**Which biaxial strain in the (001) plane gives Mg2TiSn3O10 (Cm) the required mean nearest-neighbour distance**

The task is to find the biaxial strain in the (001) plane at which the mean nearest-neighbour distance of Mg2TiSn3O10 (Cm) reaches 1.9801 Å, within 0.0010 Å. LDA calculations in VASP provide the answer. The setup permits calculations at 0, +0.75, +1.5 and +2.25 % and at no other settings.

We start at 0 % and obtain 1.9655 Å. The current result is too low, and stretching a crystal usually moves its atoms apart. The search therefore tries +0.75 % next and obtains 1.9728 Å.

The linear estimate from the last two runs puts the target near +1.50 %. We run the closest setting, +1.5 %, and get 1.9802 Å. This is close enough to 1.9801 Å to meet the tolerance, so no further runs follow.